# Cu3Sn (P6_3/mmc): density of states near the Fermi level against share of Cu replaced by Co

Which share of Cu replaced by Co brings the density of states near the Fermi level of Cu3Sn (P6_3/mmc) to 0.41 states/eV per atom? We accept results within 0.01 states/eV per atom. Each run is done with GPAW with local orbitals at the PBEsol level. The list of possible settings is fixed: 0, 5.56, 8.33 and 16.67 %. Runs at other settings are not possible.

We start at 0 %. The result is 0.25 states/eV per atom.

Run one sat at the edge of the available settings. The value it gave was too low. So the search can only move one way from here. Next up is 5.56 %, which gives 0.35 states/eV per atom.

A straight line through the last two points hits the target near 8.9 %. Running at 8.33 %, the closest setting, gives 0.41 states/eV per atom.

This value is close enough to the target of 0.41 states/eV per atom. The search took three runs.